The goal is a density of 5.48 g/cm³ for Sn2SeS (Pmm2), within 0.01 g/cm³. The setting varied is the biaxial strain in the (001) plane. Calculations use PBE+rVV10L in VASP. The available settings are limited to -2, -1, 0, +1 and +2 %.

Run one uses +2 %. It yields 5.41 g/cm³.

The current value is too low. It is known that stretching a crystal usually lowers its density. The search therefore moves to 0 %, which gives 5.54 g/cm³.

A linear estimate from the last two runs puts the target near +0.9 %. The closest setting that can be used is +1 %. It gives 5.48 g/cm³.

The result matches the target of 5.48 g/cm³ within the tolerance. No further runs are needed.